Selecting among crystals of space group P3m1 by effective electron mass

This section follows a search through 11 crystals of space group P3m1 for an effective electron mass of 1.560 mₑ, with a tolerance of 0.010 mₑ, where each candidate was calculated in turn with LDA in VASP. The geometries were taken from an earlier relaxation with r2SCAN.

The following table gathers the band gap of the candidates, taken from earlier calculations.

```
candidate   band gap (eV)
MgCd7Se8            0.500
ZnCd7Se8            0.355
ScGa5N6             2.067
Zn3HgS4             0.664
La2Y2Sc2O9          2.722
Pb2SeS              1.117
GaAlN2              2.625
Zn4Te2SeS           0.307
InAlN2              0.352
Zn4SiGeO8           1.891
ScIn5N6             0.304
```

Earlier results for crystals of space group P3m1 show that those with a larger band gap mostly have a larger effective electron mass, and this guided the choice of candidates. Starting with ScIn5N6, the calculation yields 0.070 mₑ. Since the result lies below the target, the next candidate has a larger band gap. It is La2Y2Sc2O9, at 2.722 eV, and it gives 1.557 mₑ. That matches 1.560 mₑ within the tolerance, so this crystal is the one being looked for.